A search over biaxial strain in the (110) plane for a chosen minimum optical phonon frequency of LuH2 (fluorite)

The aim was to find the biaxial strain in the (110) plane at which the minimum optical phonon frequency of LuH2 (fluorite) reached 932.14 cm⁻¹, within 6.00 cm⁻¹. This was done with r2SCAN calculations in the unnamed plane-wave code. The calculations were restricted to the settings -0.75, 0, +0.75 and +1.5 %, and no other values were accessible.

The search began at −0.75 %, which gave 980.02 cm⁻¹.

At the outermost setting the value was too high. This left the settings on one side only, and of these +0.75 % was taken next. It gave 949.45 cm⁻¹.

Drawing a straight line through the last two results placed the target near +1.60 %. The closest setting available was +1.5 %, and it gave 921.58 cm⁻¹.

The target of 932.14 cm⁻¹ lay between the results for +0.75 % and +1.5 %, which were neighbouring settings, but neither result was within the tolerance. The closer of the two was +1.5 %, with 921.58 cm⁻¹. A straight line between the two results reached the target at about +1.22 %.